At which biaxial strain in its plane does the film height of Al2GaIn3Se6 (single layer) reach 5.12 Å, within 0.01 Å? Calculations with WC in GPAW answer this question. Only the following settings are available for the runs: 0, +0.75, +1.5 and +2.25 %.

A first run at +1.5 % results in 5.06 Å.

One run leaves the direction open, and the value is too low. The second run, at 0 %, gives 5.12 Å.

The target of 5.12 Å is met within the tolerance, and no further runs are needed.